## Crystals that contain zinc: locating a crystal with a prescribed minimum direct gap

Among 9 crystals that contain zinc, the aim was to find one with a minimum direct gap of 2.000 eV within 0.070 eV. The minimum direct gap was calculated for one candidate at a time with RPBE in VASP. Structural relaxation had been carried out beforehand with r2SCAN, and those structures were used without change. Known values of the mean atomic mass for all candidates were as follows.

| candidate | mean atomic mass (u) |
|---|---|
| ZnCdTe2 (Pmn2_1) | 108.2 |
| Cu2ZnSnS4 (I-4) | 54.9 |
| K4ZnP2 (C222_1) | 40.5 |
| Zn2CdHg3Se3S3 (P31m) | 98.2 |
| Mg2ZnCdO4 (P4/mmm) | 36.3 |
| Zn2CdS3 (P3m1) | 56.6 |
| Zn2CdSn3Se3S3 (P31m) | 77.7 |
| Ca3Zn2CdSe3S3 (P31m) | 58.0 |
| Mg3Zn2CdSe3S3 (P31m) | 54.1 |

Earlier results for crystals that contain zinc had shown a tendency for those with a higher mean atomic mass to have a smaller minimum direct gap, and the search made use of this.

The initial candidate, Mg2ZnCdO4, gave a minimum direct gap of 2.390 eV.

As the last result was too high, the search moved to a higher mean atomic mass and took Mg3Zn2CdSe3S3 (54.1 u), giving 1.977 eV.

This value agreed with the target of 2.000 eV within the tolerance, and the crystal was taken as the one sought.